**Biaxial strain in the (0001) plane required for a chosen band gap in AlN (wurtzite)**

We looked for the biaxial strain in the (0001) plane that brings the band gap of AlN (wurtzite) to 5.123 eV (tolerance 0.040 eV), calculating with HSE06@PBE in GPAW. The crystal structures had been relaxed beforehand with PBEsol. Calculations can only be run at the following settings: -2, -1, 0, +1 and +2 %.

At 0 % the result is 5.548 eV.

The value lies above the target, so a second point at -1 % was calculated to fix the direction. It gives 5.771 eV.

Drawing a straight line through the last two results suggests about +1.9 %. The nearest setting we can use is +2 %, giving 5.108 eV.

That falls within the tolerance, which ends the search after three runs.